The question here is which pressure sets the shear modulus of TiAlCu2 (Heusler) to 64 GPa, within 1 GPa, and we answer it with PBEsol calculations in VASP 6.6.1. Calculations are possible at 0, 4, 8 and 16 GPa and at no intermediate or further settings.

The first run, at 4 GPa, gives 69 GPa.

This lies above the target, and a single run does not show which way to go, so we make a second run at 0 GPa, which gives 64 GPa.

With this value inside the tolerance, no further run is needed.